Using SIESTA at the PBEsol+D3(BJ) level, I search for the share of Li replaced by Na that brings the density of Li2O (antifluorite) to 2.12 g/cm³, with a tolerance of 0.02 g/cm³. I could only run calculations at 0, 25, 62.5, 87.5 and 100 %, so the answer is restricted to these settings.

I begin at 62.5 %, where I find 2.38 g/cm³. The value so far exceeds the target. To find the right direction, I make a second run at 25 % and find 2.19 g/cm³.

Following a straight line through the last two runs, the target should lie near 11 %. The nearest available setting, 0 %, gives 2.11 g/cm³. The result agrees with 2.12 g/cm³ within the tolerance, which concluded the search. In total I made three runs.